## Crystals of space group Pmn2_1: selection by density of states near the Fermi level

Among 10 crystals of space group Pmn2_1, one with a density of states near the Fermi level of 0.776 states/eV per atom (tolerance 0.010 states/eV per atom) is sought. Candidates are calculated one by one using LDA in VASP 6.6.1. Structures used here come from an earlier relaxation with PBE. The known mean atomic mass of each candidate is listed below.

| candidate | mean atomic mass (u) |
|---|---|
| Co2CS | 40.48 |
| CoCuSiGe | 55.80 |
| TiPtSi2 | 74.78 |
| NiPdGe2 | 77.59 |
| Pd2SiGe | 78.39 |
| Ni2SiGe | 54.53 |
| NiPdB | 58.64 |
| SiGe2Pb | 95.14 |
| TiMoSi2 | 50.00 |
| PdPtSi2 | 89.42 |

For crystals of space group Pmn2_1, earlier results link a higher mean atomic mass to a mostly lower density of states near the Fermi level. The next candidate is chosen on that basis. The first candidate is NiPdGe2. Its density of states near the Fermi level comes out as 0.332 states/eV per atom. This is too low, so a crystal with a lower mean atomic mass is next: Co2CS, with 40.48 u. It gives 0.773 states/eV per atom. The search ends with Co2CS, which gives 0.773 states/eV per atom. Two runs were needed.